This search concerns Al2O3 (C2/m): which strain along [010] under uniaxial stress gives a band gap of 6.979 eV, within 0.006 eV? Each run is a PBE0 calculation in the unnamed plane-wave code. Before these calculations, the structures were relaxed with PBE. We can only run the calculations at -0.5, 0, +0.5 and +1 %.

First setting: 0 %. Result: 7.020 eV. That is too high. One run does not show which way to go, so a second run follows at +0.5 %. It gives 6.992 eV. The last step went the right way but not far enough, so we go further, to +1 %. It gives 6.963 eV. The search stops here. The results for +0.5 % and +1 %, adjacent settings, enclose the target of 6.979 eV, but neither is close enough. We record +0.5 %, with 6.992 eV, as the closest, and estimate by linear interpolation that the target would be reached at about +0.72 %.